Among 12 films with (110) faces that contain palladium, the search looks for one with a net spin moment per atom of 1.181 μB, within 0.060 μB. Each candidate is calculated separately with PBEsol in Quantum ESPRESSO. Values of the density of states near the Fermi level, known from earlier calculations, are available for every candidate:

| candidate | crystal structure | film | DOS within 0.2 eV of the Fermi level (states/eV per atom) |
|---|---|---|---|
| CoNiPd2(110) | Pmmm | 4.3 Å | 1.5 |
| Ni4PdPt(110) | – | 8 Å, Pd at the surface | 1.7 |
| Fe3Pd(110) | Fm-3m | 6.2 Å | 1.0 |
| MnPd(110) | CsCl type | 17.4 Å | 0.5 |
| FePd(110) | P4/mmm | 3.8 Å | 1.0 |
| Co3Pd(110) | Pmmm | 8.3 Å | 1.0 |
| CoNi2Pd2(110) | I4mm | 7.4 Å | 1.5 |
| Co5Pd2(110) | – | 9 Å, Pd at the surface | 1.1 |
| MnCoNiPd(110) | Pmm2 | 6.3 Å | 0.9 |
| Co2NiPd(110) | Pmmm | 8.3 Å | 1.2 |
| Mn2PdPt(110) | Pmmm | 6.6 Å | 0.5 |
| CoNiPdPt(110) | P4mm | 3.8 Å | 1.6 |

Among films with (110) faces that contain palladium, a higher density of states near the Fermi level mostly goes with a smaller net spin moment per atom, according to earlier results. This guides the choice of candidates.

For MnPd(110), the first candidate, the result is 2.220 μB. The result lies above the target. Next is Co2NiPd(110), whose density of states near the Fermi level of 1.2 states/eV per atom is higher, and the calculation gives 1.198 μB. That is within the tolerance, which ends the search with this crystal.